**Searching over volume per atom for a target pressure in Nb (Pm-3m)**

Using revPBE in the unnamed code, I searched for the volume per atom that brings the pressure of Nb (Pm-3m) to -11.7 GPa, within 0.6 GPa. The available settings are 20.407, 20.408, 21.224, 22.04 and 22.856 Å³. No runs are possible between or beyond these values.

My first run was at 21.224 Å³. It gave -4.9 GPa. The current value is too high. A smaller volume means a higher pressure, so I chose 22.04 Å³ as the next setting. It gave -8.6 GPa. A straight line through the last two runs reaches the target at about 22.724 Å³. The nearest setting available is 22.856 Å³, and it gave -11.6 GPa. Since this lies within the tolerance, no further runs were needed. The search took three runs in total.